### Matching a target band gap within crystals of space group P-4m2

Which of 13 crystals of space group P-4m2 has a band gap of 0.74 eV, within 0.08 eV? The band gap is calculated with AM05 in Quantum ESPRESSO, one candidate at a time.

The table below gives the volume per atom of every candidate, taken from earlier calculations.

```
candidate  volume per atom (Å³)
NbAlO4                    9.815
Cd2SeS                   26.593
MgCdSe2                  27.473
Li2MnCoP2                13.026
In4As3P                  27.661
Al4As3P                  22.278
Li2HfCoP2                15.650
GeSiC2                   11.105
HfSnO4                   11.260
GePb3                    36.532
AlBP2                    15.763
YNbO4                    11.352
Ga4As3P                  22.069
```

For crystals of space group P-4m2, earlier results suggest that a larger volume per atom usually comes with a smaller band gap, so the choice follows that trend.

The first candidate is In4As3P. Its band gap comes out as 0.00 eV. The value is too low. Moving to a smaller volume per atom, we calculate Ga4As3P, whose volume per atom is 22.069 Å³, and obtain 0.74 eV. Since this value is within the tolerance of the target, the crystal is the one sought, found after two runs.